At what biaxial strain in the (001) plane does the density of BaAg2Se2 (I4/mmm) reach 6.582 g/cm³, within 0.010 g/cm³? Calculations with PBE in GPAW 26.7.0 answer this. The choice of setting is limited to -2, -1, 0, +1 and +2 %.

A first calculation at 0 % gives 6.656 g/cm³.

The result is too high, and stretching a crystal usually lowers its density. So +1 % is the next setting. It yields 6.582 g/cm³.

The target is 6.582 g/cm³, and this result lies within the tolerance. We stop here.